Calculations with PBE+D3(BJ), performed in VASP 6.6.1, are used to determine the share of Se replaced by S at which Se (P3_221) attains an effective electron mass of 1.30 mₑ, to within 0.06 mₑ. The set of settings at which calculations were possible is limited to 0, 33.3, 44.4 and 100 %.

Calculated at 33.3 %, the value is 0.20 mₑ.
The value lies below the target. To establish the direction in which to proceed, a second run is made at 0 %, with the result 0.10 mₑ.
As the last step led away from the target, the next setting, 44.4 %, is chosen on the other side. It gives 0.24 mₑ.
Although the previous step brought the value closer to the target, it did not go far enough. The next run is made further on, at 100 %, and yields 1.30 mₑ.
The result is therefore within the tolerance, and the search concludes.